The question is which thickness of a film with (001) faces brings the work function of HfPtSi (Pnma) to 4.11 eV, within 0.01 eV. It is answered by PBE calculations carried out with VASP. Runs are available at 3.8, 7.6, 11.3 and 15.1 Å and at no intermediate or further settings.

The first calculation is done at 7.6 Å and gives 4.07 eV.
The first value is under the target. To find which way to go, 3.8 Å is tried next, which gives 3.64 eV.
Going the other way, to 11.3 Å, gives 4.11 eV, because the previous step moved away from the target.
This meets the target within the tolerance. The search stops here, with three runs made in total.